Finding a crystal with the required electron affinity among films with (110) faces

Find which of 10 films with (110) faces has an electron affinity within 0.20 eV of 6.49 eV. Each candidate is calculated in turn, using PBEsol+D3(BJ) in SIESTA 5.4.2. Before these calculations, the structures were relaxed with PBEsol. Earlier calculations give the band gap of each candidate, listed below.

```
candidate,crystal structure,film,band gap (eV)
MgS(110),rock salt,3.7 Å,2.29
Sr2Si(110),Pnma,8.6 Å,0.20
Na3Ag2I5(110),–,"11 Å, Ag at the surface",1.85
Na3Li2I5(110),–,"11 Å, Li at the surface",3.24
GeO2(110),rutile,12.5 Å,1.37
NaI(110),–,"11 Å, Na at the surface",3.35
Rb2Na3I5(110),–,"11 Å, Rb at the surface",3.70
Na2HF(110),P4/mmm,9.4 Å,3.87
SiGeO4(110),I4_1md,8.6 Å,2.87
SiO2(110),C222_1,13.1 Å,2.05
```

For films with (110) faces, earlier results show the electron affinity is mostly smaller where the band gap is larger. That points the way.

1. We begin with Na3Li2I5(110), which gives 2.58 eV.
2. Too low, so GeO2(110) is tried next, with its smaller band gap of 1.37 eV. Result: 6.49 eV.

This is the crystal we were looking for, so the search ends here.